Calculations with PBEsol in GPAW 26.7.0 are carried out on 14 films with (100) faces that contain germanium, one at a time, to find one with a work function of 4.732 eV, within 0.040 eV. The following table gives the mean nearest-neighbour distance of each candidate, taken from previous calculations.

```json
[
  {"candidate": "Si2Ge3C(100)", "crystal structure": "Imm2", "film": "5.4 Å", "mean nearest-neighbour distance (Å)": 2.139},
  {"candidate": "RhGe(100)", "crystal structure": "Pnma", "film": "8.5 Å", "mean nearest-neighbour distance (Å)": 2.446},
  {"candidate": "GeC3(100)", "crystal structure": "Imm2", "film": "5.7 Å", "mean nearest-neighbour distance (Å)": 1.571},
  {"candidate": "LaIrGe3(100)", "crystal structure": "I4mm", "film": "8.8 Å", "mean nearest-neighbour distance (Å)": 2.572},
  {"candidate": "NiGe(100)", "crystal structure": "Pnma", "film": "8.0 Å", "mean nearest-neighbour distance (Å)": 2.349},
  {"candidate": "MnAlGe(100)", "crystal structure": "–", "film": "8 Å, Mn at the surface", "mean nearest-neighbour distance (Å)": 2.479},
  {"candidate": "YCu2Ge2(100)", "crystal structure": "I4/mmm", "film": "6.0 Å", "mean nearest-neighbour distance (Å)": 2.506},
  {"candidate": "WSiGe(100)", "crystal structure": "Cmmm", "film": "9.2 Å", "mean nearest-neighbour distance (Å)": 2.546},
  {"candidate": "Ti2SiGe(100)", "crystal structure": "C2/m", "film": "4.4 Å", "mean nearest-neighbour distance (Å)": 2.610},
  {"candidate": "Ru2SiGe(100)", "crystal structure": "P2_1", "film": "14.3 Å", "mean nearest-neighbour distance (Å)": 2.425},
  {"candidate": "Hf2Si3Ge(100)", "crystal structure": "C2", "film": "4.4 Å", "mean nearest-neighbour distance (Å)": 2.508},
  {"candidate": "TiSiGe(100)", "crystal structure": "Fdd2", "film": "3.7 Å", "mean nearest-neighbour distance (Å)": 2.491},
  {"candidate": "TaMnGe4(100)", "crystal structure": "C2/m", "film": "8.2 Å", "mean nearest-neighbour distance (Å)": 2.596},
  {"candidate": "SiGe2C(100)", "crystal structure": "Pmn2_1", "film": "6.2 Å", "mean nearest-neighbour distance (Å)": 2.019}
]
```

In earlier results for films with (100) faces that contain germanium, those with a larger mean nearest-neighbour distance have mostly shown a smaller work function. The search makes use of this relation when selecting candidates.

The first calculation is carried out for Ru2SiGe(100) and yields a work function of 4.658 eV. This is too low, so a crystal with a smaller mean nearest-neighbour distance is chosen next: NiGe(100), with a mean nearest-neighbour distance of 2.349 Å. It gives 4.712 eV. This crystal is therefore the one sought, and the search ends after two runs.